# A target surface energy among films that contain mercury

This record follows a search through 10 films that contain mercury for a surface energy of 0.35 J/m², within 0.01 J/m². Each candidate is calculated in turn with PET-OMat-S+D3(BJ), using UPET. The mean nearest-neighbour distance of each candidate is known from earlier calculations and is listed below.

```json
[
  {"candidate": "ZnHg2TeS2(100)", "crystal structure": "Imm2", "film": "8.6 Å", "mean nearest-neighbour distance (Å)": 2.422},
  {"candidate": "Zn2Hg3Te4Se(010)", "crystal structure": "Cm", "film": "6.7 Å", "mean nearest-neighbour distance (Å)": 2.622},
  {"candidate": "ZnCd2Hg3Te3S3(010)", "crystal structure": "Cm", "film": "19.5 Å", "mean nearest-neighbour distance (Å)": 2.529},
  {"candidate": "Mg3HgTe2S2(11-20)", "crystal structure": "P3m1", "film": "10.8 Å", "mean nearest-neighbour distance (Å)": 2.522},
  {"candidate": "Hg3Te2Se(100)", "crystal structure": "I-4m2", "film": "4.5 Å", "mean nearest-neighbour distance (Å)": 2.700},
  {"candidate": "HgZnTe2(11-20)", "crystal structure": "R3m", "film": "8.9 Å", "mean nearest-neighbour distance (Å)": 2.664},
  {"candidate": "ZnHgS2(11-20)", "crystal structure": "P3m1", "film": "7.9 Å", "mean nearest-neighbour distance (Å)": 2.351},
  {"candidate": "CdHgTeS(11-20)", "crystal structure": "R3m", "film": "8.7 Å", "mean nearest-neighbour distance (Å)": 2.576},
  {"candidate": "Cd4HgS5(11-20)", "crystal structure": "R3m", "film": "8.4 Å", "mean nearest-neighbour distance (Å)": 2.492},
  {"candidate": "CdHgS2(10-10)", "crystal structure": "P6_3mc", "film": "7.2 Å", "mean nearest-neighbour distance (Å)": 2.464}
]
```

Earlier results for films that contain mercury show that those with a larger mean nearest-neighbour distance mostly have a lower surface energy. This guides the choice of the next candidate.

1. The first candidate is HgZnTe2(11-20), whose surface energy comes out at 0.31 J/m².
2. Since the value falls short of the target, Zn2Hg3Te4Se(010) was taken next because of its smaller mean nearest-neighbour distance of 2.622 Å. The result is 0.34 J/m².

The search therefore ends with this crystal.